One candidate at a time, PBE runs in ABINIT look for a crystal among 8 crystals that contain vanadium with a formation energy of -0.3614 eV/atom, within 0.0300 eV/atom. The table gives the known mean atomic mass for every candidate.

| candidate | structure | mean atomic mass (u) |
|---|---|---|
| HfV2 | cubic Laves | 93 |
| TaNb2VN4 | R3m | 59 |
| SrV2O6 | Fm-3m | 32 |
| V4AlSe8 | F-43m | 66 |
| V4AlS8 | F-43m | 37 |
| NbV2Si6 | C222 | 40 |
| VN | WC type | 32 |
| VB2 | P6/mmm | 24 |

Earlier results for crystals that contain vanadium show that a higher mean atomic mass mostly goes with a higher formation energy, which guides the choice.

First up is TaNb2VN4, at -0.9501 eV/atom.

The result is too low. Next comes HfV2, whose mean atomic mass is higher (93 u). It gives 0.0311 eV/atom.

The result is too high. Next comes V4AlSe8, whose mean atomic mass is lower (66 u). It gives -0.7768 eV/atom.

Outcome: none. By the search rule and the results so far, the mean atomic mass should lie between 66 u and 93 u. No remaining candidate has a mean atomic mass in that interval. The nearest value came from HfV2 (0.0311 eV/atom).